At what pressure does AlNiRu2 (Heusler) reach a volume per atom of 12.40 Å³, within 0.02 Å³? I worked it out with PBEsol calculations in VASP 6.6.1. The only settings I can do runs at are 0, 2, 4, 6 and 8 GPa.

At 0 GPa the first calculation gives 12.59 Å³. The result so far is too high, and pressure lowers the volume per atom. That points to 2 GPa, and the run there gave 12.49 Å³. A straight line through the last two runs reaches the target at about 3.8 GPa. The nearest setting I can use is 4 GPa, which gives 12.39 Å³. Since this is within the tolerance, I ended the search here.